Among 11 crystals of space group Pm that contain tin, which one reaches a Debye temperature of 157.95 K within 20.00 K? The Debye temperature is calculated for a single candidate at a time, using MACE-MPA-0 in MACE 0.3.16. The mean atomic mass of each candidate is already known and is listed below.

```
candidate    mean atomic mass (u)
Au3Pd5Sn8                  129.54
MgCdSn2O4                   54.77
HfSi2SnO8                   40.11
Zn3Ag3Sn2                   94.65
CoNi2Cu3Sn2                 75.55
ZrSi2SnO8                   32.84
SiGeSn2                     84.53
TiSi2SnO8                   29.23
SiGe2SnO8                   35.00
Cu2AgPd3Sn2                 98.96
Ni4CuAg7Sn4                 95.52
```

For crystals of space group Pm that contain tin, earlier results suggest that the Debye temperature is mostly lower where the mean atomic mass is higher. We let this guide the search.

We start with MgCdSn2O4, which gives 221.25 K. Too high, so we move to a higher mean atomic mass and try CoNi2Cu3Sn2 (75.55 u). Its result is 307.04 K. For CoNi2Cu3Sn2 the result moved the wrong way, against the rule of thumb, which shows that the mean atomic mass does not settle everything. The search continues. To bring the result down, we choose Zn3Ag3Sn2, whose mean atomic mass is higher at 94.65 u. The calculation gives 144.10 K. So Zn3Ag3Sn2 is the crystal we were looking for, with 144.10 K, found after three runs.